## Which of the crystals that contain sulfur has the wanted bulk modulus

We look for a crystal among 10 crystals that contain sulfur whose bulk modulus is 157.1 GPa, to within 4.0 GPa. Candidates are calculated one by one with PET-OMat-S in UPET 0.3.1.

The mean nearest-neighbour distance of each candidate is known from earlier calculations and is listed below.

| candidate | structure | mean nearest-neighbour distance (Å) |
|---|---|---|
| Ba3SeS2 | P-3m1 | 3.2547 |
| W2SO9 | Cmmm | 1.7888 |
| Zn3SeS2 | I-4m2 | 2.3869 |
| BaTiH2S2 | Pmm2 | 2.1986 |
| LaTiSO2 | P4/mmm | 2.2485 |
| ZnBeS2 | P-4m2 | 2.1942 |
| CdPbSeS | Pmm2 | 2.7353 |
| Pb3TeSeS | P3m1 | 3.0922 |
| Nb2FeCoS2 | Pm | 2.3366 |
| MgZnCd2S4 | I-4 | 2.4322 |

Among crystals that contain sulfur, a larger mean nearest-neighbour distance has mostly gone with a lower bulk modulus in earlier results. We use this to pick the next candidate.

Starting with Nb2FeCoS2, we obtain 136.1 GPa. Since the value falls short of the target, ZnBeS2 was taken next because of its smaller mean nearest-neighbour distance of 2.1942 Å. The result is 79.8 GPa. This did not go as the rule of thumb suggested: ZnBeS2 is further from the target. The mean nearest-neighbour distance is only part of the picture, so we continue. Since the value falls short of the target, W2SO9 was taken next because of its smaller mean nearest-neighbour distance of 1.7888 Å. The result is 159.5 GPa. This is the crystal we were looking for, and the search ends here.